### Search over biaxial strain in the (0001) plane for a target strain normal to the plane of Si3N4 (P31c)

Target: a strain normal to the plane of -1.59 % for Si3N4 (P31c), within 0.20 %. Parameter: biaxial strain in the (0001) plane. Method: PBE in VASP 6.6.1. Only the settings -3, -1.5, +1.5 and +3 % can be run.

Run 1 at +1.5 % gives -0.77 %. Given that the present value is too high and that a crystal that is stretched in a plane usually gets thinner across it, the appropriate next setting is +3 %. It gives -1.49 %. This meets the target of -1.59 % within the tolerance, and the search stops here.